The aim was to find the biaxial strain in its plane that brings the electron affinity of LaBiS2O (single layer) to 4.19 eV, within 0.01 eV. I calculated it with HSE06@PBE in GPAW. For the structures I relied on a prior relaxation with PBE. I can only run the calculation at the following settings: -1.6, -0.8, 0, +0.8 and +1.6 %.

At +0.8 %, the first run gives 4.27 eV. The value is too high. With a single run the direction is not yet clear, so I tried 0 % next, which gives 4.23 eV.

A straight line through the two latest runs points to about −0.80 %. The nearest available setting is −0.8 %, where I obtained 4.17 eV. No available setting meets the target. The results for the neighbouring settings −0.8 % and 0 % enclose 4.19 eV, yet both fall outside the tolerance. I list −0.8 % as the closest, with 4.17 eV, and linear interpolation between the two gives about −0.53 %.